**Picking one of the crystals of space group R3m by its maximum zone-centre phonon frequency without LO shift**

The task is to find, among 11 crystals of space group R3m, a crystal whose maximum zone-centre phonon frequency without LO shift is 410 cm⁻¹ within 20 cm⁻¹. The calculations use optB88-vdW in SIESTA 5.4.2. They are done one candidate at a time.

Earlier calculations give the volume per atom of each candidate. The table lists these values.

| candidate | volume per atom (Å³) |
|---|---|
| GaBN2 | 8.9 |
| Cd2AsCl | 29.0 |
| TiSiC2 | 12.1 |
| Cd2AsI | 33.1 |
| Al2SeS | 24.1 |
| ZnHgSeS | 24.5 |
| Cd2TeSe | 32.8 |
| ScBiTeSe2 | 28.5 |
| SiSnC2 | 13.7 |
| GaBAsP | 17.8 |
| CdHgSeS | 28.3 |

We know something from earlier results. In crystals of space group R3m, the maximum zone-centre phonon frequency without LO shift is mostly lower when the volume per atom is larger. The search uses this. Starting with SiSnC2, we obtain 782 cm⁻¹. Above the target, so we move to a larger volume per atom. Al2SeS (24.1 Å³) yields 470 cm⁻¹. The linear estimate from the last two results is a volume per atom of about 26.1 Å³. Among the remaining candidates, ZnHgSeS is nearest, with 24.5 Å³. The result is 285 cm⁻¹. The search ends here without a match. From the results so far and the rule that guided the search, the wanted crystal should have a volume per atom between 24.1 Å³ and 24.5 Å³. None of the untried candidates has a volume per atom in that range. The closest result was that of Al2SeS, at 470 cm⁻¹.